The goal is the biaxial strain in the (001) plane that brings the mean nearest-neighbour distance of SiGeSnN4 (P2_1/m) to 1.7950 Å, within 0.0006 Å. We calculate with MACE-MPA-0+D3(BJ) in MACE 0.3.16. For this question, the data set offers runs at -3, -2, -1 and 0 % and nowhere else.

Starting at 0 %, the calculation gives 1.8071 Å.

The value so far is too high. Since stretching a crystal usually moves its atoms apart, the search moves to -2 %, which gives 1.7996 Å.

A straight line through the two latest runs hits the target at roughly -3.2 %. At -3 %, the nearest available setting, the result is 1.7953 Å.

With this result inside the tolerance, the search is complete.